# Identifying a crystal with the target mean nearest-neighbour distance among crystals of space group C2/c

Among 12 crystals of space group C2/c, we look for one with a mean nearest-neighbour distance of 2.3145 Å within 0.0300 Å, calculating candidates one at a time with PBE in SIESTA. The mean atomic mass of each candidate is already known:

| candidate | mean atomic mass (u) |
|---|---|
| AuPt3 | 195.6 |
| YNbO4 | 41.0 |
| Ba2ZnO3 | 64.7 |
| Zr3HfO8 | 48.3 |
| Zr2CN | 52.1 |
| Ba2HgO3 | 87.2 |
| CaTiCl5 | 37.9 |
| NiAs2 | 69.5 |
| NaInSi2O6 | 29.0 |
| ScInSi2O7 | 29.8 |
| Ga2O3 | 37.5 |
| KMnS2 | 39.5 |

Among crystals of space group C2/c, a higher mean atomic mass has mostly gone with a larger mean nearest-neighbour distance in earlier results. The choice is guided by this.

1. The first candidate, Ba2HgO3, gives 2.3682 Å.
2. This is too high, so a crystal with a lower mean atomic mass follows: NiAs2 (69.5 u), which gives 2.3270 Å.

The search therefore ends here, with this crystal as the one sought.